# Finding the share of N replaced by P that gives AlN (zinc blende) a chosen transverse speed of sound

Let's find the share of N replaced by P at which the transverse speed of sound of AlN (zinc blende) hits 4.649 km/s, within 0.050 km/s. We use UPET with PET-OMat-S for each run. The list of possible settings is short: 0, 25, 50, 75 and 100 %. Nothing outside that list can be run.

A first run at 25 % gives 5.324 km/s.

That is too high, and from one run we can't tell which way to go. So we try 75 % as well, which gives 4.656 km/s.

That is within the tolerance of the target, so the search ends here.